**Finding the strain along [11-20] under uniaxial stress that sets the minimum direct gap of GaInN2 (P3m1)**

We wish to know the strain along [11-20] under uniaxial stress at which the minimum direct gap of GaInN2 (P3m1) comes to 1.91 eV, give or take 0.01 eV. Calculations with PBE0@PBE, carried out in GPAW, will settle the question. It should be borne in mind that the atomic positions and cell shapes come from a prior relaxation with PBEsol. The calculations can be carried out only at the following settings: -3, -2, -1 and 0 %.

We begin at 0 % and obtain 1.96 eV.

The opening run, at an extreme setting, gave too high a value. That leaves settings on a single side. Next is -1 %, with a result of 1.93 eV.

Drawing a straight line through the two most recent results, we expect the target near -1.7 %. We therefore run at -2 %, the closest setting to hand, and obtain 1.90 eV.

The value is now close enough to 1.91 eV, and no further runs are needed.